# Which biaxial strain in the (001) plane gives TiSiO4 (Cmmm) the wanted volume per atom

At which biaxial strain in the (001) plane does the volume per atom of TiSiO4 (Cmmm) reach 9.318 Å³, within 0.010 Å³? We answer this with rigid-ion Morse calculations in LAMMPS 22 Jul 2025. For this question, the workflow performs runs at -1, -0.5, 0, +0.5 and +1 % and at no intermediate setting.

We start at +0.5 % and obtain 9.428 Å³.

The value so far is too high. Since stretching a crystal usually gives it more volume, the search moves to −0.5 %, which gives 9.312 Å³.

The target of 9.318 Å³ is met within the tolerance, so no further run is needed.

Interpolating between the runs puts exactly 9.318 Å³ at about −0.448 %.